# Share of Li replaced by Na needed for the target lattice parameter a of Li2O (antifluorite)

The task is to find the share of Li replaced by Na giving Li2O (antifluorite) a lattice parameter a of 4.93 Å, to within 0.05 Å. Runs are done with PBE in VASP 6.6.1. Runs are possible only at 0, 25, 50, 87.5 and 100 %.

The first run, at 100 %, gives 5.59 Å.
Since the first run, at an extreme setting, came out too high, settings on only one side are left. Next: 87.5 %, giving 5.50 Å.
A straight line through the last two results meets the target at about 8 %, so we run at the nearest available setting, 0 %, and get 4.63 Å.
A linear estimate from the last two runs puts the target near 30 %. We run at 25 %, the closest available setting, and get 4.96 Å.
That lies within tolerance of the target of 4.93 Å. The search ends after four runs.

Summary of all runs so far, in the order they were made:

```json
[
  {"share replaced (%)": 100, "a (Å)": 5.59},
  {"share replaced (%)": 87.5, "a (Å)": 5.50},
  {"share replaced (%)": 0, "a (Å)": 4.63},
  {"share replaced (%)": 25, "a (Å)": 4.96}
]
```